**Which of the crystals of two elements comes closest to a target minimum direct gap?**

Problem: among 16 crystals of two elements, find one with a minimum direct gap within 0.300 eV of 9.840 eV. Method: PBE0, in VASP, calculating one candidate after another. A relaxation with PBE preceded these calculations and provided the crystal structures. The following table gives the known mean atomic mass of each candidate.

\begin{tabular}{lrr}
\hline
candidate & structure & mean atomic mass (u) \\
\hline
Si3Ge & P-4m2 & 39.22 \\
PbF2 & fluorite & 81.73 \\
GeO2 & P4\_32\_12 & 34.88 \\
ZrO2 & P4\_2/nmc & 41.07 \\
AgP2 & P2\_1/c & 56.61 \\
CdS & zinc blende & 72.23 \\
ZnO & zinc blende & 40.69 \\
BeO & rock salt & 12.51 \\
CdS & wurtzite & 72.23 \\
ScN & P6\_3/mmc & 29.48 \\
MgF2 & fluorite & 20.77 \\
InF3 & R-3c & 42.95 \\
Ge3N4 & P6\_3/m & 39.13 \\
Si3Ge & Fmm2 & 39.22 \\
GeTe & R3m & 100.11 \\
HgS & wurtzite & 116.33 \\
\hline
\end{tabular}

We can be guided by a trend seen before in crystals of two elements: those with a higher mean atomic mass mostly have a smaller minimum direct gap.

A calculation for ZnO comes first and yields 2.981 eV. Too low. We therefore choose BeO, whose mean atomic mass is lower (12.51 u), and find 11.078 eV. From a straight line through the last two results we estimate a mean atomic mass of 16.82 u. The nearest candidate left is MgF2, with 20.77 u, giving 9.799 eV. We have found the crystal we were looking for, which ends the search.